### Targeting a given electron affinity within films that contain aluminium

Among 8 films that contain aluminium, a crystal with an electron affinity of 4.18 eV, within 0.04 eV, was sought. The electron affinity was calculated for one candidate at a time with LDA in PySCF. All crystal structures were relaxed beforehand with PBE.

The candidates and their band gaps, as obtained in earlier calculations, are as follows.

\begin{tabular}{lrrr}
\hline
candidate & crystal structure & film & band gap (eV) \\
\hline
Al2InP3(11-20) & P3m1 & 6.0 Å & 0.6 \\
AlSb(110) & zinc blende & 8.8 Å & 0.8 \\
AlIn2As2P(010) & Cm & 4.2 Å & 1.8 \\
AlP(110) & zinc blende & 11.7 Å & 1.2 \\
AlInAs2(11-20) & R3m & 8.4 Å & 1.2 \\
Al5AsP4(11-20) & R3m & 5.9 Å & 0.3 \\
AlInSbAs(110) & P222\_1 & 13.1 Å & 0.8 \\
Al2SeS(100) & Pmn2\_1 & 9.4 Å & 1.0 \\
\hline
\end{tabular}

For films that contain aluminium, earlier results indicate that the electron affinity tends to be smaller when the band gap is larger. This was used to select the next candidate.

For Al2InP3(11-20), the first candidate, the calculated electron affinity is 5.11 eV. The value lies above the target. AlInAs2(11-20), whose band gap is larger at 1.2 eV, was calculated next and gives 4.22 eV. This crystal is the one sought, and the search ends after two runs.